For CdHgTeS (R3m), find the pressure that gives a volume per atom of 30.24 Å³, to within 0.07 Å³. You compute each setting with CHGNet 0.3.0 in the chgnet package. For this task, you pick your runs from 0, 0.5, 1 and 2 GPa and from nothing else.

You start at 0 GPa and obtain 31.04 Å³.

So far the result is too high. We know that pressure lowers the volume per atom. This tells us which side to search, and the next run uses 1 GPa, which gives 30.21 Å³.

With this result the search is complete.